Calculations with PBEsol in the unnamed plane-wave code search 12 crystals of space group I-4m2 for a formation energy of -0.919 eV/atom, within 0.090 eV/atom. One candidate is calculated at a time.

The table lists the candidates with their mean nearest-neighbour distance. The values come from earlier calculations.

| candidate | mean nearest-neighbour distance (Å) |
|---|---|
| Sc2GeTe2S2 | 2.69 |
| LuScNb2O8 | 1.89 |
| Ga2CuPSe2 | 2.36 |
| InAgAu2 | 2.89 |
| CdHg4S5 | 2.54 |
| TaAlAgRu | 2.69 |
| AlCuRu2 | 2.62 |
| SiGe9 | 2.44 |
| TiPtRuSi2 | 2.44 |
| Nb4CN2 | 2.15 |
| NbGaO4 | 1.96 |
| HfCoNiSi2 | 2.36 |

In crystals of space group I-4m2, the mean nearest-neighbour distance and the formation energy mostly rise together, as earlier results show. Those with a larger mean nearest-neighbour distance thus tend to have a higher formation energy. This guided the search.

TaAlAgRu is calculated first. Its formation energy comes out as 0.009 eV/atom. The value is too high. The search moves to a smaller mean nearest-neighbour distance. HfCoNiSi2, with 2.36 Å, gives -0.809 eV/atom. The result is above the target. So the next candidate has a smaller mean nearest-neighbour distance: Nb4CN2, at 2.15 Å. It gives -0.975 eV/atom. The crystal meets the condition. The search took three runs.